**Identification among crystals that contain copper of a crystal with a given minimum direct gap**

This entry records the search for a crystal, among 11 crystals that contain copper, with a minimum direct gap of 1.908 eV, within 0.050 eV. The minimum direct gap is calculated with LDA+U in SIESTA 5.4.2, one candidate at a time. For each candidate, the volume per atom is available from earlier work and appears in the table below.

| candidate | volume per atom (Å³) |
|---|---|
| AlGaCu2O4 (P-3m1) | 10.149 |
| NaCuO (I4/mmm) | 14.246 |
| AlInCu2O4 (P-3m1) | 11.498 |
| BaCu2O2 (I4_1/amd) | 15.562 |
| LiCuO (I4/mmm) | 10.822 |
| KCuO (I4/mmm) | 18.248 |
| ScGaCu2O4 (P-3m1) | 11.454 |
| CuBiO2 (P2_1/m) | 15.315 |
| ScAlCu2O4 (P-3m1) | 10.944 |
| BaCuSF (P4/nmm) | 17.930 |
| CuBiO2 (Immm) | 15.934 |

Among crystals that contain copper, earlier results indicate that a larger volume per atom mostly goes with a smaller minimum direct gap. The choice of candidates follows this trend.

1. AlGaCu2O4 is taken as the starting candidate, and its minimum direct gap is found to be 2.847 eV.
2. That is too high, so the next candidate has a larger volume per atom: CuBiO2 (P2_1/m), at 15.315 Å³. It gives 1.279 eV.
3. Too low. The search turns to ScGaCu2O4, whose volume per atom of 11.454 Å³ is smaller, and finds 2.199 eV.
4. Too high, so NaCuO is tried next, with a larger volume per atom of 14.246 Å³. Its result is 1.724 eV.
5. This lies below the target. With its smaller volume per atom of 11.498 Å³, AlInCu2O4 is calculated next and gives 1.928 eV.

The deviation from the target is within the tolerance, which identifies this crystal as the one sought.